### Tuning the band gap of SiGeO4 (P321) by biaxial strain in the (0001) plane

For SiGeO4 (P321), the band gap should reach 4.534 eV, give or take 0.008 eV. The setting varied is the biaxial strain in the (0001) plane, and each run uses r2SCAN in VASP 6.6.1. Runs are available only at the following settings: -2, -1, 0, +1 and +2 %.

The search starts at 0 %, which gives 4.573 eV. The value is above the target, and a single run cannot tell the direction. A second run at -1 % gives 4.612 eV. A linear estimate from the last two runs points to about +1.0 %. The run is made at +1 %, the nearest available setting, and yields 4.531 eV. That is within the tolerance of the target, so the search ends after three runs in total.